Biaxial strain in the (001) plane as a control on the volume per atom of Al4Cu4PdSn (Cm)

The aim here is to find the biaxial strain in the (001) plane at which Al4Cu4PdSn (Cm) attains a volume per atom of 15.417 Å³, to within 0.010 Å³. The volume per atom is computed with PET-OMat-S in UPET. It should be kept in mind that the calculations were restricted to 0, +0.5, +1 and +1.5 %.

The first run, at +1.5 %, gives 15.496 Å³.

The current value is too high, and the physics offers a clear guide here: stretching a crystal usually gives it more volume. Following this, the search turns to +1 %, where the value is 15.424 Å³.

With the result now inside the tolerance, the search ends. It required two runs in all.